A crystal with an electron affinity of 4.031 eV within 0.020 eV is sought among 12 films that contain indium. The calculations, performed one candidate at a time, employ PBE+D3 in VASP 6.6.1. All calculations were performed on structures previously relaxed at the PBE level. Earlier calculations provide the band gap for every candidate, as summarised in the following table.

```
candidate             crystal structure                     film  band gap (eV)
GaInSbAs(11-20)                    P3m1                    6.6 Å            0.5
AlGaIn3As3N2(010)                    Cm                    7.8 Å            0.7
Al5Ga5In5Sb6As9(010)                  –  10 Å, Sb at the surface            0.3
Al2InAs2P(100)                     Imm2                    8.2 Å            1.2
LiInSe2(010)                     Pna2_1                   12.8 Å            1.8
InAlN2(11-20)                      P3m1                    5.0 Å            0.7
AlGaInAs3(100)                     Imm2                    8.3 Å            1.0
InSb(110)                   zinc blende                    7.0 Å            0.3
Al3InSb2P2(010)                      Cm                   10.6 Å            0.9
Al5Ga5In5As9P6(010)                   –   10 Å, P at the surface            0.8
CuInS2(110)                       I-42d                    3.9 Å            1.4
InCuSe2(110)                      I-42d                    8.3 Å            0.6
```

Within films that contain indium, a larger band gap has mostly been found together with a smaller electron affinity in previous results, and this observation informs which candidate is examined next. The search starts with AlGaIn3As3N2(010), which gives 4.285 eV. The value lies above the target. The next candidate, CuInS2(110), has a larger band gap of 1.4 eV and gives 4.037 eV. Accordingly, this is the crystal in question, and the search ends here.